### The biaxial strain in the (001) plane needed for a given density of SiC (zinc blende)

The question here is at which biaxial strain in the (001) plane the density of SiC (zinc blende) reaches 3.195 g/cm³, within 0.010 g/cm³. Calculations with Tersoff in LAMMPS answer it. Keep in mind that we can only run the calculations at -2.4, -1.2, 0, +1.2 and +2.4 %, so the answer has to be one of those settings.

Starting at 0 %, the value is 3.301 g/cm³.
The current result is too high, and stretching a crystal usually lowers its density. Putting those two together, the next setting to try was +1.2 %. It gave 3.244 g/cm³.
Drawing a straight line through the last two results puts the target at roughly +2.2 %. The closest setting I could use is +2.4 %, and it gives 3.189 g/cm³.
Since this is within the tolerance, the search is finished, with three runs in total.

The table below collects all of these runs, in the sequence in which they were carried out.

| strain (%) | density (g/cm³) |
|---|---|
| 0 | 3.301 |
| 1.2 | 3.244 |
| 2.4 | 3.189 |